To find which of 13 crystals that contain lutetium reaches a formation energy of -2.2252 eV/atom within 0.1000 eV/atom, the candidates are calculated in turn with PBE in CP2K. The table below lists the volume per atom of each candidate, taken from earlier calculations.

```
candidate   structure  volume per atom (Å³)
LuGa3      Cu3Au type                 18.82
LuAlGa2O6          Cm                 12.16
K2LaLuS4         C2/m                 27.32
LuZnTlC2        P-4m2                 18.98
Lu4P2O3         P-6m2                 17.22
LuAl5          P6/mmm                 18.77
La2LuAlO6          R3                 14.27
Lu4Sb2O        I4/mmm                 23.12
LuVSe4       I4_1/amd                 27.35
LaLuV2O8        I-4m2                 14.35
Lu2C2O7          C2/m                 10.68
LuNbO4          P-4m2                 11.50
LuScB2O6          R-3                 10.92
```

Earlier results for crystals that contain lutetium show that those with a larger volume per atom mostly have a higher formation energy. The next candidate is chosen with this in mind. The first crystal to be calculated is La2LuAlO6, and the result is -3.1519 eV/atom. Since the value is too low, a candidate with a larger volume per atom is chosen next. This is LuAl5, whose volume per atom is 18.77 Å³, and its result is -0.1298 eV/atom. The last two results, joined by a straight line, meet the target at a volume per atom of about 15.65 Å³. Of the remaining crystals, LaLuV2O8 (14.35 Å³) is closest. It gives -2.9768 eV/atom. By a straight line through the two latest results, the target lies near a volume per atom of 15.52 Å³. So next is Lu4P2O3, at 17.22 Å³: -2.3971 eV/atom. With the results at hand and the rule that steered the search, a suitable crystal would have a volume per atom somewhere between 17.22 Å³ and 18.77 Å³. Among the candidates not yet tried, none lies in that range, and the search is closed after four runs. For reference, the closest value found was -2.3971 eV/atom, obtained for Lu4P2O3.